The target is a lattice parameter a of 3.769 Å for ZnS (P6_3mc), to within 0.006 Å. Runs with PBEsol in VASP at different values of the pressure are used to locate it. Only the settings 0, 2, 4, 6 and 8 GPa were available for the runs.

We begin at 0 GPa, which yields 3.788 Å. With the value too high, the choice of the next setting follows from the fact that pressure usually shortens the lattice parameters. Accordingly, 2 GPa is tried next, and it yields 3.758 Å. No available setting meets the tolerance. The neighbouring settings 0 GPa and 2 GPa give results on either side of the target of 3.769 Å, but neither is close enough. The closer of the two is 2 GPa, at 3.758 Å. A straight line between the two results reaches the target at about 1.3 GPa.